Maximum zone-centre phonon frequency without LO shift across crystals of space group P2/m that contain sulfur: locating a wanted value

We look for a crystal among 15 crystals of space group P2/m that contain sulfur with a maximum zone-centre phonon frequency without LO shift of 210.41 cm⁻¹, to within 20.00 cm⁻¹. Each candidate is calculated separately, using PET-OMat-S in UPET. To guide the choice, here is the mean atomic mass of every candidate, known before the search.

| candidate | mean atomic mass (u) |
|---|---|
| Pb6TeSe2S3 | 135.4 |
| CrMoC2S2 | 39.3 |
| WMoSO9 | 38.0 |
| Pb6Te2SeS3 | 139.5 |
| NaNbCrS4 | 42.3 |
| NaCrTeS4 | 47.3 |
| Pb3SeS2 | 127.4 |
| MgReS4 | 56.5 |
| Li2TiNiS4 | 31.1 |
| ScInSeS2 | 60.6 |
| CrAgSnS4 | 58.1 |
| ScGaSeS2 | 51.6 |
| TiPdTe2S2 | 78.9 |
| Ge3SeS2 | 60.2 |
| VPdTe2S2 | 79.4 |

The search is guided by a trend seen in earlier results for crystals of space group P2/m that contain sulfur. Those with a higher mean atomic mass mostly have a lower maximum zone-centre phonon frequency without LO shift.

Our first calculation, for TiPdTe2S2, gives a maximum zone-centre phonon frequency without LO shift of 323.09 cm⁻¹. The result is above the target. We move to a crystal with a higher mean atomic mass, VPdTe2S2 at 79.4 u, and obtain 311.23 cm⁻¹. That is too high, so the next candidate has a higher mean atomic mass: Pb3SeS2, with 127.4 u. It gives 204.40 cm⁻¹. Pb3SeS2 meets the target with 204.40 cm⁻¹, after three runs.